For CdPtF6 (R-3) I look for the biaxial strain in the (0001) plane at which the volume per atom comes to 14.24 Å³, within 0.04 Å³, using PBEsol calculations in the unnamed plane-wave code. The runs I have available cover -2.4, -1.2, 0, +1.2 and +2.4 % and nothing in between.

My first calculation is at 0 %. It gives 14.00 Å³. I have a value that is too low. Because stretching a crystal usually gives it more volume, the next setting to try is +1.2 %, and it yields 14.18 Å³. Right direction, too small a step. Moving on to +2.4 %, I find 14.36 Å³. The target 14.24 Å³ lies between the results for +1.2 % and +2.4 %, which are neighbouring settings, but neither is close enough. The nearer of the two is +1.2 %, with 14.18 Å³. A straight line between them would reach the target at about +1.6 %.

Here I summarise all of the runs above, keeping the order in which I made them.

| strain (%) | volume per atom (Å³) |
|---|---|
| 0 | 14.00 |
| 1.2 | 14.18 |
| 2.4 | 14.36 |